**Locating a crystal of specified volume per atom among crystals of two elements**

The task is to find, among 11 crystals of two elements, one with a volume per atom of 19.86 Å³ to within 1.00 Å³. Candidates are calculated one by one with PBE in VASP 6.6.1.

Each candidate's mean atomic mass, known beforehand, is given in the table below.

| candidate | mean atomic mass (u) |
|---|---|
| Si2C (I4/mmm) | 22.7 |
| Sb2Se3 (Fd-3m) | 96.1 |
| AlRu3 (Fm-3m) | 82.5 |
| In2O3 (R-3c) | 55.5 |
| Sr2Be (cubic Laves) | 61.4 |
| BeSi (P4/mmm) | 18.5 |
| GaH3 (P6/mmm) | 18.2 |
| NaCl (P-3m1) | 29.2 |
| MnB5 (F-43m) | 18.2 |
| Be4Se (P4/mmm) | 23.0 |
| BaH4 (I4/mmm) | 28.3 |

Earlier results for crystals of two elements show that those with a higher mean atomic mass mostly have a larger volume per atom. This guides the choice of candidate. The search begins with Sr2Be, which gives 40.24 Å³. The result exceeds the target. The next candidate is therefore GaH3, whose mean atomic mass is lower at 18.2 u, and it yields 11.52 Å³. A straight line through the last two results puts the target at a mean atomic mass of about 30.7 u. Of the candidates left, NaCl comes nearest (29.2 u), and it gives 23.26 Å³. From the last two results, a linear estimate suggests a mean atomic mass of about 26.0 u. The remaining candidate nearest to this is BaH4 (28.3 u), giving 13.05 Å³. The search ended without a match. On the results so far and the rule that guided the search, the wanted crystal should have a mean atomic mass between 28.3 u and 29.2 u, but none of the untried candidates falls within that range. The closest result was that of NaCl, at 23.26 Å³.